# Selection from films that contain niobium for a given density of states near the Fermi level

14 films that contain niobium are candidates. Target density of states near the Fermi level: 0.44 states/eV per atom, within 0.02 states/eV per atom. Each is calculated in turn with r2SCAN in the unnamed code.

From earlier calculations, the candidates have the following mean nearest-neighbour distances.

| candidate | crystal structure | film | mean nearest-neighbour distance (Å) |
|---|---|---|---|
| NbWO4(010) | Cmmm | 10.6 Å | 1.957 |
| Ti2NbSi3(100) | – | 11 Å, Nb at the surface | 2.628 |
| Ta5Nb10P6N9(10-10) | – | 7 Å, P at the surface | 2.258 |
| Ti5Nb(010) | Cm | 4.3 Å | 2.669 |
| NbW2Mo3(100) | C2/m | 9.5 Å | 2.652 |
| NbPt8(001) | I4/mmm | 3.9 Å | 2.632 |
| NbO(110) | Pm-3m | 10.9 Å | 2.069 |
| TiNbSi4(110) | F222 | 8.3 Å | 2.510 |
| NbPS(001) | Immm | 12.0 Å | 2.464 |
| TiNb2N3(010) | Cmcm | 15.3 Å | 2.150 |
| YNbN2(11-20) | P6_3/mmc | 7.9 Å | 2.151 |
| Nb4Sn3(101) | I4/mmm | 7.0 Å | 2.758 |
| Zr3Hf4NbSi8(001) | – | 12 Å, Nb at the surface | 2.537 |
| Ta2NbC3(001) | Immm | 4.7 Å | 2.175 |

In earlier results for films that contain niobium, the density of states near the Fermi level is mostly higher when the mean nearest-neighbour distance is larger. This is used to pick candidates.

Start with NbO(110). Its density of states near the Fermi level is 0.48 states/eV per atom. To bring the result down, NbWO4(010) was tried, having a smaller mean nearest-neighbour distance of 1.957 Å. It gives 0.43 states/eV per atom. This crystal lies within tolerance of the target, and the search is complete.